Which of 13 crystals that contain boron has a formation energy of 0.266 eV/atom, within 0.060 eV/atom? The formation energy is calculated with PBE+D3(BJ) in VASP, one candidate at a time.

From earlier calculations, the candidates have the following volumes per atom:

```json
[
  {"candidate": "AlB5P3N3 (C2)", "volume per atom (Å³)": 14.5},
  {"candidate": "B7SbN8 (Cm)", "volume per atom (Å³)": 11.4},
  {"candidate": "Al2B4AsN5 (Amm2)", "volume per atom (Å³)": 12.8},
  {"candidate": "InB3As2N6 (P3m1)", "volume per atom (Å³)": 12.2},
  {"candidate": "MgB2Br8 (P-3m1)", "volume per atom (Å³)": 30.3},
  {"candidate": "B2SbN (Cmm2)", "volume per atom (Å³)": 14.9},
  {"candidate": "AlB7As8 (Fmm2)", "volume per atom (Å³)": 18.4},
  {"candidate": "InBAsN (R3m)", "volume per atom (Å³)": 14.9},
  {"candidate": "InB3P2N2 (Cm)", "volume per atom (Å³)": 12.9},
  {"candidate": "Al2B4AsN5 (P-3m1)", "volume per atom (Å³)": 11.5},
  {"candidate": "GaB3As2N2 (Cm)", "volume per atom (Å³)": 12.9},
  {"candidate": "Al3B5As8 (P3m1)", "volume per atom (Å³)": 16.4},
  {"candidate": "NaBH8O7 (P-1)", "volume per atom (Å³)": 8.3}
]
```

The choice draws on earlier results for crystals that contain boron: there, a larger volume per atom usually comes with a higher formation energy.

First calculated is InB3As2N6: 0.200 eV/atom.

The value falls short of the target, which points to a larger volume per atom. InB3P2N2, with 12.9 Å³, gives -0.131 eV/atom.

Against the rule of thumb, InB3P2N2 lands further from the target. The volume per atom alone does not decide the outcome, and the search continues. A larger volume per atom should raise the result, so Al3B5As8 (16.4 Å³) follows and gives 0.228 eV/atom.

The search ends here. This crystal meets the target of 0.266 eV/atom.